We want the density of TiBe2 (cubic Laves) at 3.46 g/cm³, within 0.01 g/cm³, and need the pressure that gets us there. Method: PBEsol, program: the unnamed code. The available settings are limited to -2, -1, 0, 0.3, 0.7, 1.5, 3, 5, 7.5 and 10 GPa, and the answer must be sought among these.

Starting point 0.7 GPa, result 3.40 g/cm³. The value so far is too low. Since pressure raises the density, the next run uses 1.5 GPa, which gives 3.42 g/cm³. A straight line through the last two runs hits the target at about 3.10 GPa. The nearest available setting is 3 GPa, which gives 3.46 g/cm³. This falls within the tolerance of the target, and the search ends after three runs.